## Screening crystals that contain silicon for a target density

The aim is to find which of 14 crystals that contain silicon has a density of 7.358 g/cm³, to within 0.300 g/cm³. The density is calculated for one candidate at a time with LDA in Quantum ESPRESSO.

The candidates are listed below with their mean atomic mass, which is already known.

| candidate | structure | mean atomic mass (u) |
|---|---|---|
| Hf2SiGe3N8 | C2 | 51 |
| ZrCo6Si6 | P6/mmm | 47 |
| GaSi | CsCl type | 49 |
| TiSi2 | Fddd | 35 |
| Mo5SiB2 | I4/mcm | 66 |
| NiPt5Si2Ge2 | Cm | 124 |
| AlCo2Si2 | P-3m1 | 40 |
| AlNi6Si | P4/mmm | 51 |
| Ni2SiGe | Pmc2_1 | 55 |
| HfTi3Si4 | Pmn2_1 | 54 |
| WMoSiC | Pmm2 | 80 |
| Si3C | P-3m1 | 24 |
| SiPb4IBr3 | P-43m | 136 |
| Si3N4 | P31c | 20 |

In earlier results for crystals that contain silicon, those with a higher mean atomic mass have mostly had a higher density. This trend, which holds for crystals that contain silicon, is used to guide the choice.

First, TiSi2 is calculated: 4.271 g/cm³.

The result falls short of the target, so a crystal with a higher mean atomic mass is needed. Mo5SiB2, with 66 u, gives 9.020 g/cm³.

On a linear estimate, the target corresponds to a mean atomic mass near 55 u. Among the remaining crystals Ni2SiGe is closest, at 55 u, and its result is 7.458 g/cm³.

With 7.458 g/cm³, Ni2SiGe meets the target of 7.358 g/cm³. This required three runs in all.